At what biaxial strain in the (0001) plane does the mean nearest-neighbour distance of Hg2SeS (P3m1) come to 2.5609 Å, to within 0.0009 Å? I looked for it with Stillinger-Weber, run in LAMMPS. The settings available to me are 0, +1, +2 and +3 %, and nothing in between.

At +1 %, the first result is 2.5673 Å. The current value is too high. The relevant fact here is that stretching a crystal usually moves its atoms apart. Following it, the next setting is 0 %. That run gives 2.5608 Å. That is within the tolerance, so the search stops here. For exactly 2.5609 Å, interpolation between the runs gives about +0.02 %.